Question: what biaxial strain in the (001) plane gives CuAg2Sn (P2_1/m) a density of 9.268 g/cm³, within 0.001 g/cm³? The runs below use PET-OMat-S as implemented in UPET. Runs are available at -2.4, -1.2, 0, +1.2 and +2.4 % and at no other settings.

Starting at +1.2 %, I get 9.213 g/cm³. The value so far is too low. Since stretching a crystal usually lowers its density, I moved to 0 %, which gives 9.245 g/cm³. Fitting a straight line to the last two runs, I expect the target near -0.9 %. The run at -1.2 %, the nearest option, gives 9.268 g/cm³. The value is close enough to 9.268 g/cm³, so I end the search after three runs.

For reference, I give the full list of runs in the order in which they were carried out.

| strain (%) | density (g/cm³) |
|---|---|
| 1.2 | 9.213 |
| 0 | 9.245 |
| -1.2 | 9.268 |